### Adjustment of thickness of a film with (100) faces to set the density of states near the Fermi level of Ti5C2N3 (C2/m)

Target: a density of states near the Fermi level of 0.435 states/eV per atom for Ti5C2N3 (C2/m), to within 0.007 states/eV per atom. Variable: thickness of a film with (100) faces. Calculations: PBE, Quantum ESPRESSO. Calculations are available only at 4.4, 8.7, 13.1 and 17.5 Å.

Run 1: 4.4 Å, result 0.765 states/eV per atom. The value from the first run, taken at the outermost setting, was too high. This left one side of the range open, and 13.1 Å was tried next, with the result 0.456 states/eV per atom. The last step went in the right direction but not far enough. The next run, at 17.5 Å, gives 0.438 states/eV per atom. The deviation from the target 0.435 states/eV per atom is within the tolerance, so the search stops here.

The table below gives every run in chronological order.

| thickness (Å) | DOS within 0.2 eV of the Fermi level (states/eV per atom) |
|---|---|
| 4.4 | 0.765 |
| 13.1 | 0.456 |
| 17.5 | 0.438 |